Among 8 crystals that contain lithium, we seek one whose band gap is 3.04 eV, within 0.06 eV. Calculations with B3LYP in PySCF check the candidates one at a time. These calculations start from structures that were already relaxed with r2SCAN.

We already know the mean atomic mass of all candidates. Here it is.

```
candidate     structure  mean atomic mass (u)
LiAlSi     half-Heusler                  20.7
Li3Bi             Fm-3m                  57.4
Li3N           P6_3/mmc                   8.7
Li3As          P6_3/mmc                  23.9
LiAlSn     half-Heusler                  50.9
Li2Te      antifluorite                  47.2
Li3Sb             Fm-3m                  35.6
Li3P           P6_3/mmc                  12.9
```

A rule of thumb guides the next pick. In earlier results for crystals that contain lithium, those with a higher mean atomic mass mostly have a smaller band gap.

1. First up is LiAlSi, with a band gap of 1.51 eV.
2. That falls short. Next is Li3N, whose mean atomic mass is lower at 8.7 u. The calculation yields 3.02 eV.

That matches the target of 3.04 eV. The search ends here, after two runs.